Among 9 crystals of space group Pmm2, the search looks for a maximum atomic spin moment of 3.40 μB, allowing 0.10 μB. Each candidate is calculated separately with LDA in VASP. The structures used here come from a prior relaxation with PBE.

From earlier calculations, the density of states near the Fermi level is known for each candidate. The values are:

| candidate | DOS within 0.2 eV of the Fermi level (states/eV per atom) |
|---|---|
| CoNiSi2 | 0.48 |
| MnCoNiPd | 1.06 |
| MnCo2Ni | 1.66 |
| TiHClO | 0.57 |
| MnCoCuPd | 0.96 |
| Fe3Co5 | 1.05 |
| Zr3Hf4Mn | 1.06 |
| TiCo3Ni3W | 0.66 |
| MnCoPdPt | 1.10 |

Earlier results for crystals of space group Pmm2 show that those with a higher density of states near the Fermi level mostly have a larger maximum atomic spin moment. This guides the choice of candidates. For MnCoNiPd, the first candidate, the maximum atomic spin moment is 3.27 μB. The result falls short of the target. Next comes MnCoPdPt, whose density of states near the Fermi level is higher at 1.10 states/eV per atom. Result: 3.45 μB. This crystal is the one sought, and the search stops after two runs.